Among 10 crystals of two elements, one is sought whose density equals 5.132 g/cm³ within 0.200 g/cm³. The candidates are calculated one after the other with PET-OMat-S in UPET 0.3.1.

The candidates are listed below together with their known mean atomic mass.

| candidate | structure | mean atomic mass (u) |
|---|---|---|
| Si7C | R-3m | 26.08 |
| TaSb | NiAs type | 151.35 |
| NbO2 | rutile | 41.63 |
| SrPd | Cmcm | 97.02 |
| SiO2 | Pbcn | 20.03 |
| ZrO2 | P4_2/mnm | 41.07 |
| Al2Pb | antifluorite | 87.05 |
| Mo5B6 | Cmmm | 49.51 |
| GdZn | CsCl type | 111.31 |
| InAg | P4/mmm | 111.34 |

Since earlier results for crystals of two elements show that a higher mean atomic mass mostly accompanies a higher density, this relation serves as a guide in choosing among the candidates.

The first candidate is GdZn, whose density comes out as 7.856 g/cm³. As the value exceeds the target, the next candidate should have a lower mean atomic mass. This is Mo5B6, at 49.51 u, which gives 8.271 g/cm³. Against the rule of thumb, the result for Mo5B6 lies further from the target. Evidently the mean atomic mass does not account for everything, and the search goes on. To lower the result, the search moves to a lower mean atomic mass: Si7C, with 26.08 u, gives 2.317 g/cm³. The last two results, joined by a straight line, point to a mean atomic mass of about 37.16 u. The nearest candidate left is ZrO2 (41.07 u), which gives 5.213 g/cm³. The search is thus complete: this crystal meets the requirement within the tolerance.